Finding the biaxial strain in the (100) plane that gives SnSiO4 (P2_1) a chosen volume per atom

Target: a volume per atom of 18.10 Å³ for SnSiO4 (P2_1), within 0.03 Å³, reached by adjusting the biaxial strain in the (100) plane. Method: MACE-MPA-0, in MACE. The possible settings for a run are limited to -1.6, -0.8, 0, +0.8 and +1.6 %, so the answer has to be found among these values.

Starting at 0 %, the result is 18.43 Å³. The value so far is too high. Since stretching a crystal usually gives it more volume, the next run moves to -0.8 %, which gives 18.26 Å³. A linear estimate from the last two points puts the target near -1.55 %, so the run is made at -1.6 %, the closest setting available, and gives 18.09 Å³. The deviation from the target is now within the tolerance. The search therefore ends after three runs.

The table below lists all runs described above, in the order in which they were carried out.

| strain (%) | volume per atom (Å³) |
|---|---|
| 0 | 18.43 |
| -0.8 | 18.26 |
| -1.6 | 18.09 |